Dependence of the band gap of AlInO3 (R32) on strain along [1-100] under uniaxial stress

The question is at which strain along [1-100] under uniaxial stress the band gap of AlInO3 (R32) comes to 2.664 eV to within 0.007 eV. It is answered by calculations with MS2 in GPAW. Geometries were taken from a prior relaxation with PBEsol. The available settings are limited to 0, +0.75, +1.5 and +2.25 %, and each run uses one of these.

Run 1, at 0 %, gives 2.804 eV. The first run used an end setting of the range and its result was too high, so only settings on one side remain. The next is +1.5 %, which gives 2.712 eV. Estimate (straight line through the last two runs): about +2.28 %. Next run at +2.25 %, nearest available. Result: 2.664 eV. The value is within the tolerance, which ends the search after three runs.